### Setting the in-plane stress of Mo4Se7S (P3m1) through adjustment of the biaxial strain in the (0001) plane

This section determines, by PBE+D3(BJ) calculations in VASP, the biaxial strain in the (0001) plane that brings the in-plane stress of Mo4Se7S (P3m1) to -1.829 GPa with a tolerance of 0.400 GPa. The set of permitted settings is limited to -1.6, -0.8, +0.8 and +1.6 %, and any run must use one of these.

Starting at +0.8 % yields 1.780 GPa. It is known that more stretching needs more tensile stress. With the present value too high, the search therefore moves to -0.8 %, which returns -1.866 GPa. The result is within tolerance, which concludes the search. By interpolation between the calculated points, the value would equal -1.829 GPa at roughly -0.784 %.